## Setting the density of AlAs (wurtzite) by means of biaxial strain in the (0001) plane

Runs with PBEsol in VASP 6.6.1 are used to find the biaxial strain in the (0001) plane at which AlAs (wurtzite) reaches a density of 3.617 g/cm³. A deviation of up to 0.020 g/cm³ is accepted. Calculations are available only at -3, -1.5, 0, +1.5 and +3 %.

The search starts at 0 %. The result is 3.692 g/cm³. A result that is too high calls for a change of setting. The change is chosen because stretching a crystal usually lowers its density. +1.5 % is taken next. It yields 3.610 g/cm³. The tolerance is met. The search took two runs in total. The runs interpolate to about +1.37 % for a value of exactly 3.617 g/cm³.